This search goes through 10 crystals of space group C2/m that contain tellurium one at a time, calculating the maximum zone-centre phonon frequency without LO shift with PET-OMat-S in UPET 0.3.1, until one reaches 218 cm⁻¹ within 4 cm⁻¹.

Earlier calculations give the following values of mean nearest-neighbour distance for the candidates.

| candidate | mean nearest-neighbour distance (Å) |
|---|---|
| Sn6Te3Se2S | 3.0319 |
| Ge5TeSe4 | 2.8004 |
| Hg4Te2SeS | 2.8959 |
| Au3BiTe4 | 2.8317 |
| Ge3Te2Se | 2.8997 |
| Ti2SiTe6 | 2.7538 |
| Cd5Te4Se | 2.9425 |
| Sn5Te4Se | 3.1254 |
| Pb4Te2SeS | 3.1119 |
| Pb4TeSeS2 | 3.0559 |

Previous results suggest that, for crystals of space group C2/m that contain tellurium, the maximum zone-centre phonon frequency without LO shift is mostly lower where the mean nearest-neighbour distance is larger. Candidates are picked with this in mind.

The calculation for Sn5Te4Se, the first candidate, gives 116 cm⁻¹. Too low. Moving to a smaller mean nearest-neighbour distance, we try Ti2SiTe6 (2.7538 Å), which gives 270 cm⁻¹. By a linear estimate the target sits at a mean nearest-neighbour distance of about 2.8793 Å, so the next candidate is Hg4Te2SeS, with 2.8959 Å, the nearest of those left. Result: 137 cm⁻¹. Linear estimate from the last two results: a mean nearest-neighbour distance of about 2.8094 Å. The closest remaining candidate is Ge5TeSe4, at 2.8004 Å, which gives 155 cm⁻¹. Search ended with nothing in range. To reach 218 cm⁻¹, the crystal would need a mean nearest-neighbour distance somewhere between 2.7538 Å and 2.8004 Å, judging by the results so far and the rule we have followed. No untried candidate falls there. Best result: 270 cm⁻¹, for Ti2SiTe6.